The target was a volume per atom of 26.85 Å³, within 0.60 Å³, and the candidates were 13 crystals that contain gallium. I calculated them one at a time with PET-OMat-S+D3(BJ) in UPET 0.3.1.

Each candidate's mean atomic mass was known in advance and is given here.

| candidate | mean atomic mass (u) |
|---|---|
| Ga2In4Se3S3 (Cm) | 77.7 |
| AlGaIn3AsP4 (Cm) | 64.0 |
| Al3Ga3AsP5 (P3m1) | 43.3 |
| Ga3AsP2 (P3m1) | 57.7 |
| Ga2InSb3 (P3m1) | 103.3 |
| GaInP2 (P-4m2) | 61.6 |
| GaInCdO4 (R3m) | 51.6 |
| GaIn3Se4 (P3m1) | 91.3 |
| Al2Ga5InP8 (Cm) | 47.8 |
| HfAlGaMoO8 (Cm) | 41.6 |
| GaInSe2 (P-3m1) | 85.6 |
| LiGaS2 (Pmn2_1) | 35.2 |
| ScGa2InO6 (R3) | 39.5 |

I relied on a trend seen in earlier results for crystals that contain gallium: a higher mean atomic mass mostly came with a larger volume per atom. The search began with LiGaS2, for which I got 19.64 Å³. Since the value was too low, I went for GaInP2, with a higher mean atomic mass of 61.6 u. It came out at 22.78 Å³. A linear estimate from the previous two results put the target at a mean atomic mass near 95.8 u. Next was GaIn3Se4, whose mean atomic mass of 91.3 u was the closest left, and it came out at 28.21 Å³. A straight line through the last two results put the target at a mean atomic mass of about 83.9 u. Of the crystals left, GaInSe2 came nearest (85.6 u), and it gave 26.99 Å³. That was within the tolerance of the target, so this crystal was the one I was looking for.